## Finding the biaxial strain in the (001) plane at which BaSrZrHfO6 (F-43m) reaches a target volume per atom

Here is how I found the biaxial strain in the (001) plane at which BaSrZrHfO6 (F-43m) has a volume per atom of 15.09 Å³, to within 0.04 Å³. All runs were done with PBE in VASP 6.6.1. I should add that I can only run the calculations at -2, -1, 0, +1 and +2 % and at nothing in between.

To begin with I tried 0 %, which gave 14.65 Å³. The value so far was too low, and since stretching a crystal usually gives it more volume, the next setting had to lie on the side that corrects this. I chose +1 %, which gave 14.88 Å³. A linear estimate from the last two runs gives roughly +1.9 %, and since +2 % is the nearest available setting, I ran that and obtained 15.10 Å³. Since this lies within the tolerance, the search was complete after three runs.